At which volume per atom does the pressure of InPd (rock salt) reach -2.6 GPa, within 0.5 GPa? I answer this with PBE calculations in VASP 6.6.1. I can only run the calculations at 19.465, 19.88, 21.536 and 21.95 Å³, so the answer must be picked from these settings.

The first calculation is at 21.95 Å³. It gives -4.1 GPa. The value so far is too low. Since a smaller volume means a higher pressure, I know which side to search on, and I try 21.536 Å³ next. It gives -2.8 GPa. This meets the target of -2.6 GPa within the tolerance, and the search stops.